To find the pressure at which Ru (hcp) attains a mean nearest-neighbour distance of 2.637 Å, within 0.001 Å, we performed a series of revTPSS calculations with VASP 6.6.1. Since runs are possible only at 0, 2, 4 and 8 GPa, the answer is restricted to these values.

The first calculation, at 0 GPa, gives 2.644 Å.

It is known that pressure usually brings the atoms closer together. As the current result was too high, this pointed to 2 GPa as the next setting, and the run there gave 2.639 Å.

The direction of the last step was correct, but its size was insufficient. A run further along, at 8 GPa, gives 2.626 Å.

The target therefore lies between the results at 2 GPa and 8 GPa, so the next calculation was made at 4 GPa, between the two. It gives 2.634 Å.

No available setting reached the target of 2.637 Å within the tolerance. Although it lies between the results for the adjacent settings 2 GPa and 4 GPa, both miss it, with 2 GPa coming closest at 2.639 Å. A straight line between the two results would reach the target at about 2.8 GPa.